This search goes through 15 crystals of space group Amm2, calculating the formation energy of each in turn with PBEsol in SIESTA, until one reaches -0.693 eV/atom within 0.100 eV/atom.

Listed below is the mean nearest-neighbour distance for each candidate, taken from earlier calculations.

```
candidate,mean nearest-neighbour distance (Å)
TaWMo2P4,2.45
TiAl4W,2.68
AgAu2Ge,2.85
KScZr2O6,2.09
In3Cu3Ag4,2.77
TiNiSi4,2.46
Ti2NbCN2,2.12
Zr3CoPd2Ge3,2.56
SrTi2PbO6,2.04
Ti2SO3,2.02
NaNbS3,2.43
WMoN2,2.16
AgAu2Sn,2.92
NiCu4Au3Sn4,2.60
Al2In4B2SbAs7,2.36
```

Among crystals of space group Amm2, earlier results show that a larger mean nearest-neighbour distance mostly goes with a higher formation energy, and the choice follows this.

The first candidate is AgAu2Ge, and its formation energy comes out as 0.030 eV/atom.

Too high. Turning to a smaller mean nearest-neighbour distance, the next candidate is NiCu4Au3Sn4 (2.60 Å), which gives -0.058 eV/atom.

Above target, so the search moves to a smaller mean nearest-neighbour distance: NaNbS3 at 2.43 Å gives -1.033 eV/atom.

Drawing a straight line through the last two points suggests a mean nearest-neighbour distance of roughly 2.49 Å, so TiNiSi4 (2.46 Å) is next. It gives -0.312 eV/atom.

With the value too high, TaWMo2P4 is tried next for its smaller mean nearest-neighbour distance of 2.45 Å. Result: -0.745 eV/atom.

The search ends here, after five runs: this crystal meets the target, -0.693 eV/atom.